Search over pressure for a target lattice parameter c in SrSnS3 (Amm2)

This section determines the pressure at which SrSnS3 (Amm2) has a lattice parameter c of 6.2999 Å, within 0.0100 Å, using PET-OMat-S in UPET. At present, runs can be set up at 0, 1.5, 3 and 4.5 GPa only.

The search begins at 0 GPa, which gives 6.4584 Å. It is known that pressure usually shortens the lattice parameters. As the current value is too high, the next setting is 1.5 GPa, and it gives 6.3804 Å. According to a straight line through the last two runs, about 3.0 GPa should meet the target. The run at 3 GPa, the closest setting, gives 6.2991 Å. This lies within the tolerance, and the search ends here.

Listed in the following table are all runs, in the order they were made.

<table>
<tr><th>pressure (GPa)</th><th>c (Å)</th></tr>
<tr><td>0</td><td>6.4584</td></tr>
<tr><td>1.5</td><td>6.3804</td></tr>
<tr><td>3</td><td>6.2991</td></tr>
</table>